Goal of this workflow: a strain normal to the plane of 3.5 % (within 0.4 %) for HgZnTe2 (P-4m2), reached by adjusting the biaxial strain in the (110) plane. Each run is a PBE calculation in VASP 6.6.1. Calculations are possible at -3, -1.5, +1.5 and +3 %, and at no other settings.

To begin, we calculate at -1.5 %. The result is 1.9 %. Running -3 % next gives 3.6 %. This setting was chosen because the value was too low and a crystal that is stretched in a plane usually gets thinner across it. The result falls within the tolerance, which completes the search.